Among 14 crystals that contain arsenic, we look for a bulk modulus of 122.63 GPa, to within 4.00 GPa, running PET-OMat-S in UPET 0.3.1 for one candidate after another. The mean nearest-neighbour distance of each candidate is known from earlier calculations, as listed below.

| candidate | structure | mean nearest-neighbour distance (Å) |
|---|---|---|
| Cu2Ru2SbAs | P4mm | 2.5029 |
| Al4In2As3P3 | Cm | 2.4487 |
| NbVAsP | Imm2 | 2.5014 |
| Al5Ga2InAs2N6 | Imm2 | 2.0138 |
| TiMn6Al3As3 | P-6m2 | 2.5337 |
| B3SbAsP | Cm | 2.0363 |
| Zn2Ni2SbAs | P4mm | 2.5646 |
| Cs3K9In2As6 | Pm | 3.1489 |
| In2CdSnAs2P2 | Fmm2 | 2.5992 |
| In8Sb3As5 | Pmm2 | 2.7244 |
| Mg2Si2AsP3 | C2 | 2.3500 |
| Ga2In2SbAs3 | R3m | 2.5837 |
| Al2SbAs | P4/mmm | 2.7723 |
| Ga5As4P | R3m | 2.4563 |

Among crystals that contain arsenic, earlier results show that a larger mean nearest-neighbour distance mostly goes with a lower bulk modulus, and the choice follows this.

First up: Zn2Ni2SbAs, with a bulk modulus of 108.08 GPa.

Since the result falls short of the target, Ga5As4P follows, with a smaller mean nearest-neighbour distance of 2.4563 Å, and yields 62.71 GPa.

Contrary to the rule of thumb, Ga5As4P takes the result away from the target, showing that mean nearest-neighbour distance is not the whole story. Searching continues. With the value too low, B3SbAsP is tried next for its smaller mean nearest-neighbour distance of 2.0363 Å. Result: 122.61 GPa.

This is the crystal that was looked for. It meets 122.63 GPa, and the search needed three runs.